Search over share of Se replaced by S for a chosen mean nearest-neighbour distance in SnSe2 (single layer)

Search over the share of Se replaced by S for SnSe2 (single layer), target mean nearest-neighbour distance 2.5875 Å, tolerance 0.0050 Å. Method LDA, program SIESTA. Runs can be set up at 0, 37.5, 62.5, 75 and 100 %. Intermediate settings are not possible.

Starting at 37.5 %, the result is 2.6363 Å. Above target. To find the direction, a second run at 75 %: 2.5993 Å. Not yet far enough. Continuing in the same direction to 100 % gives 2.5743 Å. Search ended without a match. The results for 75 % and 100 %, which are neighbouring settings, lie on either side of 2.5875 Å, both outside tolerance. 75 % is closest at 2.5993 Å. Interpolated setting for the target: about 87 %.